To pin down the pressure at which RbLaCuO3 (Imm2) had a volume per atom of 15.3 Å³, within 0.1 Å³, a series of MACE-MPA-0 runs was made in MACE. Only a fixed set of settings was available for the simulations: 0, 2, 4, 6 and 8 GPa.

A first calculation at 0 GPa yielded 16.0 Å³. With the current value too high, the search drew on a basic fact: pressure lowers the volume per atom. Following it, the next run was made at 4 GPa and gave 15.3 Å³. The value was within the tolerance of the target, which ended the search after two runs.